We look for a crystal among 9 films with (110) faces whose surface energy is 0.84 J/m², to within 0.05 J/m². Candidates are calculated one by one with PET-MAD-S 1.6 in UPET 0.3.1. Earlier calculations provide the mean nearest-neighbour distance for all candidates. They are collected here.

<table>
<tr><th>candidate</th><th>crystal structure</th><th>film</th><th>mean nearest-neighbour distance (Å)</th></tr>
<tr><td>NiCuAgSn(110)</td><td>F-43m</td><td>4.4 Å</td><td>2.61</td></tr>
<tr><td>Sn4PbSe5(110)</td><td>I4/mmm</td><td>9.0 Å</td><td>2.93</td></tr>
<tr><td>MgSe(110)</td><td>rock salt</td><td>11.7 Å</td><td>2.62</td></tr>
<tr><td>BAs(110)</td><td>zinc blende</td><td>6.8 Å</td><td>2.02</td></tr>
<tr><td>YVO4(110)</td><td>I4_1/amd</td><td>5.0 Å</td><td>1.79</td></tr>
<tr><td>Pb2SeS(110)</td><td>P4/mmm</td><td>12.0 Å</td><td>2.77</td></tr>
<tr><td>Zr2CN(110)</td><td>P4/mmm</td><td>13.8 Å</td><td>2.27</td></tr>
<tr><td>LiIn2Ru(110)</td><td>Heusler</td><td>9.1 Å</td><td>2.75</td></tr>
<tr><td>Ta3NbC4(110)</td><td>P4/mmm</td><td>9.0 Å</td><td>2.14</td></tr>
</table>

In earlier results for films with (110) faces, the surface energy was mostly lower when the mean nearest-neighbour distance was larger. The next candidate is chosen with this in mind. The search begins with Sn4PbSe5(110), and the result is 0.30 J/m². Since the value falls short of the target, NiCuAgSn(110) was taken next because of its smaller mean nearest-neighbour distance of 2.61 Å. The result is 0.98 J/m². A straight line through the two latest results meets the target at a mean nearest-neighbour distance of about 2.68 Å, so the next candidate is MgSe(110), at 2.62 Å. It yields 0.84 J/m². This crystal meets the target of 0.84 J/m², and the search stops after three runs.